PBEsol calculations in the unnamed code are used to find at which biaxial strain in the (001) plane the in-plane stress of Cr2FeO4 (spinel) equals 2.2 GPa, within 0.5 GPa. The accessible settings are limited to -2, -1, +1 and +2 %, and no intermediate values can be run.

A first run at −2 % yields −5.0 GPa.
Because more stretching needs more tensile stress, a value that is too low indicates which side to search next. The choice is +1 %, giving 2.4 GPa.
That result lies within the tolerance, so the search stops here after two runs.
For exactly 2.2 GPa, interpolation between runs gives about +0.92 %.